# Search among crystals that contain chlorine for a target band gap

The task is to find which of 10 crystals that contain chlorine has a band gap of 5.16 eV, within 0.20 eV. The band gap is calculated for one candidate at a time with PBEsol in FLEUR MaX-R8.1. The calculations were performed on structures previously relaxed with PBE+D3(BJ).

Known values of the mean atomic mass for all candidates are given in the following table.

| candidate | mean atomic mass (u) |
|---|---|
| LiAuICl (Pmm2) | 91.6 |
| CuAuICl (Pmm2) | 105.7 |
| AlCl3 (C2/m) | 33.3 |
| NaAuICl (Pmm2) | 95.6 |
| CuCl2 (R-3m) | 44.8 |
| CdCl2 (R-3m) | 61.1 |
| Zr2Br5Cl3 (P1) | 68.8 |
| MgCl2 (CdI2 type) | 31.7 |
| NbBiCl (P3m1) | 112.4 |
| NaBiCl4 (C2/m) | 62.3 |

The selection uses a trend from earlier results for crystals that contain chlorine: where the mean atomic mass is higher, the band gap is mostly smaller.

Starting with NaBiCl4, the result is 2.62 eV. Since the value is below the target, MgCl2 is chosen next for its lower mean atomic mass of 31.7 u. It yields 5.37 eV. From a straight line through the two most recent results, the target lies at a mean atomic mass of about 34.0 u. The next run is therefore AlCl3 (mean atomic mass 33.3 u), giving 5.05 eV. The crystal therefore matches the target, and no further candidates are needed.